The question is at which biaxial strain in the (001) plane the minimum direct gap of HfSiO4 (Cmmm) reaches 4.010 eV, within 0.010 eV. I answered it with G0W0@PBE calculations in ABINIT. Structure relaxation was done earlier, with PBE. Runs are possible only at -3, -2, -1 and 0 %.

At 0 %, the first run gives 3.738 eV. With the first run at the limit of the range giving a value that was too low, every remaining setting lies on one side of it. Next in line was -2 %, which gave 3.920 eV. A linear estimate through the last two runs gives about -3.0 %. -3 % is the nearest setting there, with 4.014 eV. This meets the target of 4.010 eV within the tolerance, and the search stops after three runs.